For AlGa5As6 (Cm), we searched for the biaxial strain in the (001) plane yielding a mean nearest-neighbour distance of 2.4587 Å within 0.0009 Å, with each run calculated at the MACE-MPA-0+D3(BJ) level in MACE. Runs can be carried out only at -1.5, -0.75, 0, +0.75 and +1.5 %, with no intermediate settings.

We began at 0 %, which yields 2.4535 Å. So far the value is too low. It is known that stretching a crystal usually moves its atoms apart, and the search therefore continues with +0.75 %, for which we obtain 2.4587 Å. This agrees with the target of 2.4587 Å within the tolerance, and the search therefore ends here.